Exercise: which of 8 crystals that contain magnesium has a lattice thermal conductivity at 300 K of 5.1 W/(m K), within 0.4 W/(m K)? The lattice thermal conductivity at 300 K is calculated with PET-OMat-S in UPET, one candidate at a time. From earlier calculations, the candidates have the following values of transverse speed of sound.

```
candidate   structure  transverse speed of sound (km/s)
MgHg2S3          Imm2                              1.76
MgZn2Se2S       I-4m2                              2.40
Mg2ZnCdO4        P3m1                              2.91
Mg3Zn2O5         R-3m                              4.13
Mg2ZnCdTe4       P3m1                              1.75
LiMgSb         P6_3mc                              2.18
MgHgTe2         I-42d                              1.48
Mg2ZnCdS4        P3m1                              2.55
```

Earlier results for crystals that contain magnesium show that a higher transverse speed of sound mostly goes with a higher lattice thermal conductivity at 300 K. This guides the choice.

The first candidate is MgHgTe2, with a lattice thermal conductivity at 300 K of 1.1 W/(m K). This is too low, so a crystal with a higher transverse speed of sound comes next: LiMgSb, with a transverse speed of sound of 2.18 km/s. It gives 3.1 W/(m K). A linear estimate places the target at about 2.88 km/s in transverse speed of sound. Of the remaining crystals, Mg2ZnCdO4 (2.91 km/s) is nearest. Result: 19.8 W/(m K). Linear estimate from the last two results: a transverse speed of sound of about 2.27 km/s. The closest remaining candidate is MgZn2Se2S, at 2.40 km/s. It gives 11.7 W/(m K). After four runs, the search for 5.1 W/(m K) stops without a match. The results and the search rule require a transverse speed of sound between 2.18 km/s and 2.40 km/s, and none of the remaining candidates lies in that interval. The nearest value found was 3.1 W/(m K), for LiMgSb.